# The density of states near the Fermi level we want: a search through crystals that contain tantalum

I search 12 crystals that contain tantalum for a density of states near the Fermi level of 0.40 states/eV per atom, within 0.03 states/eV per atom. Each candidate gets its own PBE calculation in VASP.

The table below lists the mean nearest-neighbour distance of each candidate from earlier calculations.

```
candidate           mean nearest-neighbour distance (Å)
HfTaMoC3 (P3m1)                                    2.23
TaAl4Co2Mo (Pmm2)                                  2.63
Sr2TaRuO6 (P4/mmm)                                 2.13
HfTa2NbSi4 (Pmm2)                                  2.66
TaMo2CN2 (Amm2)                                    2.20
Ta6SnPb (Pm-3)                                     2.73
TaNb4C2N3 (P-6m2)                                  2.23
TaAlWMo (F-43m)                                    2.76
TaNiWMo (F-43m)                                    2.71
TiTaNi4 (F-43m)                                    2.52
TiTaNbC3 (I4mm)                                    2.18
HfTaW4 (F-43m)                                     2.82
```

I let earlier results for crystals that contain tantalum guide the choice. In those, the density of states near the Fermi level is mostly higher where the mean nearest-neighbour distance is larger.

My first calculation is for TaAlWMo and gives 1.09 states/eV per atom. Since the result lies above the target, I pick HfTaMoC3, whose mean nearest-neighbour distance is smaller at 2.23 Å. It gives 0.41 states/eV per atom. That is within the tolerance, so this is the crystal the search was for.